# Choosing the biaxial strain in the (0001) plane at which Mg2PCl (R3m) attains a required strain normal to the plane

This section looks for the biaxial strain in the (0001) plane at which the strain normal to the plane of Mg2PCl (R3m) comes to 0.9 % (to within 0.2 %). The calculations use MACE-MPA-0 in MACE 0.3.16. A run may be requested at -2.4, -1.2, +1.2 and +2.4 %, but not at any other setting.

At +1.2 %, the starting point, the result is -0.9 %.

As things stand the result is too low. We know that a crystal that is stretched in a plane usually gets thinner across it, and this points towards -1.2 %. That setting gives 0.9 %. The result falls within the tolerance, so no further runs are needed. In all, two runs were made.